### Searching films that contain oxygen for a chosen ionisation energy

Using r2SCAN in VASP 6.6.1, we will calculate the ionisation energy of 13 films that contain oxygen one by one until we find one at 5.265 eV, allowing a deviation of 0.200 eV.

Since the mean nearest-neighbour distance of each candidate was calculated earlier, we can list it right away:

\begin{tabular}{lrrr}
\hline
candidate & crystal structure & film & mean nearest-neighbour distance (Å) \\
\hline
HfGeO4(010) & Cmmm & 9.9 Å & 1.932 \\
ThSO(100) & P4/nmm & 7.9 Å & 2.484 \\
LiInO2(110) & I4\_1/amd & 9.2 Å & 1.998 \\
SnO2(101) & rutile & 8.0 Å & 2.030 \\
Ta2ZnO6(001) & P4\_2/mnm & 9.2 Å & 1.874 \\
BaO2(110) & I4/mmm & 13.3 Å & 1.889 \\
K2O(110) & antifluorite & 9.0 Å & 2.656 \\
TaNO(110) & P2\_1/c & 10.5 Å & 1.988 \\
BaCeO3(001) & Pnma & 9.3 Å & 2.273 \\
YNbO4(001) & P2/c & 7.9 Å & 1.937 \\
V2Zn2O7(110) & C2/m & 10.1 Å & 1.770 \\
Hf2N2O(001) & C2/c & 9.6 Å & 2.026 \\
Al4GeO8(001) & C2/m & 7.6 Å & 1.779 \\
\hline
\end{tabular}

Among films that contain oxygen, those with a larger mean nearest-neighbour distance have mostly shown a lower ionisation energy in earlier results. That rule guides the choice here. We begin with Al4GeO8(001). Its calculated ionisation energy is 6.869 eV. That is too high, so next is a crystal with a larger mean nearest-neighbour distance: LiInO2(110), at 1.998 Å. It gives 5.638 eV. Next, we draw a straight line through the last two results. It meets the target near a mean nearest-neighbour distance of 2.064 Å, so we take SnO2(101), the closest remaining candidate at 2.030 Å, and get 7.470 eV. This time the rule of thumb did not hold: SnO2(101) took us further from the target. Clearly the mean nearest-neighbour distance is not the only factor, so we go on. Because the result is too high, we choose BaCeO3(001), whose mean nearest-neighbour distance of 2.273 Å is larger. Its result is 5.304 eV. This crystal matches the target, which ends the search after four runs.